## Exercise: searching crystals of three elements for a wanted minimum direct gap

The task is to find, among 8 crystals of three elements, a crystal whose minimum direct gap is 2.53 eV. A deviation of 0.10 eV is allowed. The calculations use PBEsol in ABINIT, one crystal after another. Earlier calculations give the formation energy of each candidate. They are listed below.

```
candidate  structure  formation energy (eV/atom)
YAuO2       P6_3/mmc                      −2.270
CuInS2      P6_3/mmc                      −0.376
La2MoO6        P-31m                      −2.656
LiTaO3        P4/mbm                      −2.698
NaSi2N3       Cmc2_1                      −1.181
Mg7ZnSe8        Cmmm                      −1.147
YScO3            R32                      −3.588
BaTiS4          C2/c                      −1.349
```

What do earlier results tell us? For crystals of three elements, the minimum direct gap is mostly smaller when the formation energy is higher. We pick candidates with this in mind. The search begins with BaTiS4, which gives 1.41 eV. We are too low. A crystal with a lower formation energy should help. YAuO2 has −2.270 eV/atom and gives 2.59 eV. This matches the target of 2.53 eV, so this crystal is the answer.